At which strain along [1-100] under uniaxial stress does the transverse strain of K2Sn2SbAs (P3m1) reach 0.53 %, within 0.05 %? We answer this with PBE calculations in VASP. Only the settings -2, -1, +1 and +2 % can be computed, and the search is restricted to them.

At +1 %, the first result is -0.28 %. So far the result is too low. It is known that a crystal that is stretched in one direction usually shrinks across it. This points to -1 % as the next setting, which yields 0.28 %. A straight line through the last two runs reaches the target at about -1.9 %. The nearest available setting is -2 %, which gives 0.55 %. That meets the target of 0.53 % within the tolerance. The search ends after three runs.